We screen 13 crystals of space group R3c for a mean nearest-neighbour distance of 2.046 Å, with a tolerance of 0.007 Å. Each calculation uses SevenNet-l3i5 in SevenNet and treats a single candidate. We list the candidates together with their known mean atomic masses.

```json
[
  {"candidate": "TiIrO3", "mean atomic mass (u)": 57.6},
  {"candidate": "ZnSiO3", "mean atomic mass (u)": 28.3},
  {"candidate": "NbCuO3", "mean atomic mass (u)": 40.9},
  {"candidate": "PbGeO3", "mean atomic mass (u)": 65.6},
  {"candidate": "GaBiO3", "mean atomic mass (u)": 65.3},
  {"candidate": "TiVO3", "mean atomic mass (u)": 29.4},
  {"candidate": "TiNiO3", "mean atomic mass (u)": 30.9},
  {"candidate": "BiFeO3", "mean atomic mass (u)": 62.6},
  {"candidate": "HfCdO3", "mean atomic mass (u)": 67.8},
  {"candidate": "HfMnO3", "mean atomic mass (u)": 56.3},
  {"candidate": "VFeO3", "mean atomic mass (u)": 31.0},
  {"candidate": "NaTaO3", "mean atomic mass (u)": 50.4},
  {"candidate": "VMnO3", "mean atomic mass (u)": 30.8}
]
```

Earlier results for crystals of space group R3c show that a higher mean atomic mass mostly goes with a larger mean nearest-neighbour distance. This trend guides the choice of candidates. Our first candidate, TiIrO3, yields 1.975 Å. The value lies below the target, so we move to a higher mean atomic mass. HfCdO3 has 67.8 u and gives 2.104 Å. A linear estimate from the last two results suggests a mean atomic mass near 63.2 u. The closest remaining candidate is BiFeO3, with 62.6 u. Its result is 2.062 Å. A total of three runs did not yield the wanted crystal. The search rule, together with these results, points to a mean atomic mass between 57.6 u and 62.6 u. None of the untried candidates has a mean atomic mass within these bounds. The result closest to the target was that of BiFeO3, at 2.062 Å.